Selection from crystals that contain nitrogen by density

Which of 13 crystals that contain nitrogen has a density of 6.7 g/cm³, within 0.3 g/cm³? To answer this, the density was calculated for one candidate at a time with TPSS in VASP 6.6.1. Already available for all candidates is the mean atomic mass, as listed here.

\begin{tabular}{lrr}
\hline
candidate & structure & mean atomic mass (u) \\
\hline
InAlN2 & Pmc2\_1 & 42 \\
Al2Ga3N5 & I-4m2 & 33 \\
Hf3N4 & Fd-3m & 84 \\
Al3P2N & Imm2 & 26 \\
GaInN2 & P-4m2 & 53 \\
ZrHfN2 & P-6m2 & 74 \\
ZrRuN2 & P-6m2 & 55 \\
Y2ScInN4 & Pmmm & 49 \\
InNi3N & Pm-3m & 61 \\
AlGa3P2N2 & P3m1 & 41 \\
ZnGeN2 & P3m1 & 42 \\
Ta2WN3 & P-6 & 98 \\
Li5ZrAs2N & P4/mmm & 32 \\
\hline
\end{tabular}

Earlier results for crystals that contain nitrogen show that those with a higher mean atomic mass mostly have a higher density. This trend guided the choice of candidates.

To begin, AlGa3P2N2 is taken, giving a density of 4.4 g/cm³. Below target. Next is ZrRuN2, chosen for its higher mean atomic mass (55 u), with the result 8.2 g/cm³. From a straight line through the two most recent results, the target corresponds to a mean atomic mass of roughly 49 u. The nearest remaining candidate, Y2ScInN4 (49 u), gives 6.0 g/cm³. Joining the last two results by a straight line gives an estimated mean atomic mass of about 51 u, and GaInN2, with 53 u, is the closest candidate left. Its result is 6.5 g/cm³. This crystal is therefore the one sought, and the search ends here.